Question: which of 16 crystals that contain sulfur has a minimum direct gap of 2.3 eV, within 0.1 eV? The minimum direct gap is calculated with HSE06@PBE in GPAW 26.7.0, one candidate at a time. Before these calculations, the structures were relaxed with r2SCAN+D3(BJ).

For each candidate the mean atomic mass is available in advance:

| candidate | mean atomic mass (u) |
|---|---|
| Sn3Se4S2 (R3) | 81.8 |
| Ga2In2Se3S (Cm) | 79.8 |
| In2SeS (Cm) | 85.2 |
| MoSeS (P3m1) | 69.0 |
| InS (R3m) | 73.4 |
| ZrSeS (P6_3mc) | 67.4 |
| SCl (Aea2) | 33.8 |
| SbSCl (Pnma) | 63.1 |
| WS2 (P6_3/mmc) | 82.7 |
| HfSn2S6 (P-3m1) | 67.6 |
| Ga4In4Se7S (Pm) | 82.7 |
| PtSnS4 (C2/m) | 73.7 |
| Ga2In2Se3S (P3m1) | 79.8 |
| W3MoSeS7 (Pm) | 79.2 |
| Al6Se5S (Cm) | 49.1 |
| HfSn2S6 (C2/m) | 67.6 |

Earlier data on crystals that contain sulfur help here. Those with a higher mean atomic mass tend to have a smaller minimum direct gap. So the mean atomic mass points to the next candidate. Start with Ga2In2Se3S (Cm). Result: 1.3 eV. Since the result is too low, the next candidate has a lower mean atomic mass. This is SbSCl, with 63.1 u. Its result: 2.5 eV. A straight line through the last two results puts the target at a mean atomic mass of about 65.9 u. Of the candidates left, ZrSeS comes nearest, at 67.4 u. It gives 2.3 eV. That is close enough to 2.3 eV. This crystal is the answer.